At which biaxial strain in the (001) plane does TaVH (Cm) have a mean nearest-neighbour distance of 1.8238 Å, to within 0.0008 Å? We address this with PBEsol calculations in GPAW. Runs were possible only at the settings -3, -2, -1 and 0 %.

We begin at 0 %. The result is 1.8286 Å.

The result so far is too high. It is known that stretching a crystal usually moves its atoms apart. The next run therefore uses -1 %. It gives 1.8242 Å.

This is close enough to the target value of 1.8238 Å. The search therefore ends.